The task for SiSn2C (R3m) is to find the pressure that brings its volume per atom to 19.2 Å³, within 0.1 Å³, using rev-vdW-DF2 calculations in VASP. Only 0, 2, 4 and 6 GPa are available as settings for the runs.

First run at 0 GPa: 20.3 Å³. Because pressure lowers the volume per atom, a value that is too high means stepping toward 2 GPa. Result: 19.7 Å³. Drawing a straight line through the two latest results puts the target at about 3.7 GPa, so 4 GPa is used as the nearest available setting. Result: 19.2 Å³. Close enough to 19.2 Å³. Done after three runs.